Finding the shear strain between [001] and [110] at which ThO2 (fluorite) reaches a target minimum optical phonon frequency

To find the shear strain between [001] and [110] that brings the minimum optical phonon frequency of ThO2 (fluorite) to 252.0 cm⁻¹ (tolerance 0.9 cm⁻¹), we ran a series of r2SCAN calculations in the unnamed code. Within this study, runs can be made at 0, +1.8, +3.6 and +5.4 % and at no other setting.

Our initial setting of +3.6 % gives 257.6 cm⁻¹. This is too high. Since one run does not show which direction to take, a second run was made at 0 %, giving 269.6 cm⁻¹.

A straight line through the last two runs reaches the target at about +5.3 %. The nearest available setting, +5.4 %, gives 252.2 cm⁻¹. Since this result is within the tolerance, no further runs were needed. In total, the search took three runs.